The question addressed here is which of 12 crystals that contain tin reaches a density of 6.83 g/cm³, allowing a deviation of 0.20 g/cm³. Candidates were calculated singly with optB86b-vdW in VASP.

For every candidate, the mean atomic mass is known beforehand and given below.

| candidate | mean atomic mass (u) |
|---|---|
| HfSn3O8 (Cmmm) | 55.2 |
| Na2CdSn (P6_3/mmc) | 69.3 |
| HfSnO4 (I4_1/a) | 60.2 |
| SnPb3O (Pm-3m) | 151.3 |
| Sr3SnO (Pm-3m) | 79.5 |
| NiSn (NiAs type) | 88.7 |
| SnO2 (Pbcn) | 50.2 |
| Na2MgSn (P6_3/mmc) | 47.2 |
| TiSnS4 (P-3m1) | 49.1 |
| Sn4PbSe5 (I4/mmm) | 107.7 |
| Si2Sn (antifluorite) | 58.3 |
| AgPtSn2 (P-3m1) | 135.1 |

Among crystals that contain tin, a higher mean atomic mass has in earlier results mostly gone together with a higher density, and the search makes use of this.

For HfSn3O8, the first candidate, the calculated density is 8.33 g/cm³. The next candidate is Na2MgSn, selected for its lower mean atomic mass of 47.2 u, since the previous value was too high. Its result is 2.86 g/cm³. The last two results define a straight line. It reaches the target at a mean atomic mass of about 53.0 u. Among those left, SnO2 is closest, at 50.2 u, and gives 6.88 g/cm³. The result falls within the tolerance, so this crystal is the one that was looked for, and the search ends after three runs.